A search among crystals of space group Fd-3m for a wanted longitudinal speed of sound

The task is to find, among 8 crystals of space group Fd-3m, one whose longitudinal speed of sound equals 7.446 km/s within 0.200 km/s. Calculations with PBEsol in VASP 6.6.1 are done one candidate at a time.

We begin with known results. Earlier calculations provide the mean nearest-neighbour distance of each candidate, as listed below.

| candidate | mean nearest-neighbour distance (Å) |
|---|---|
| SnS2 | 2.572 |
| TaW | 2.778 |
| Lu2Zr2O7 | 2.113 |
| Fe3N4 | 1.808 |
| Nb | 2.838 |
| RbAlO2 | 2.140 |
| Cd2Sb2O7 | 2.051 |
| Al2Si2O7 | 1.805 |

The choice is guided by a trend. For crystals of space group Fd-3m, those with a larger mean nearest-neighbour distance mostly show a lower longitudinal speed of sound. We begin with Lu2Zr2O7. The result is 6.256 km/s. The result lies below the target. We therefore turn to a crystal with a smaller mean nearest-neighbour distance: Fe3N4, at 1.808 Å. Its value is 8.451 km/s. A straight line through the last two results puts the target at a mean nearest-neighbour distance of about 1.948 Å. Of the remaining candidates, Cd2Sb2O7 comes nearest, at 2.051 Å. It gives 6.366 km/s. This search closes without a result after three runs. Its guiding rule and the values found so far point to a mean nearest-neighbour distance above 1.808 Å and below 2.051 Å. No candidate left untried lies in that window. The best approach was 8.451 km/s, for Fe3N4.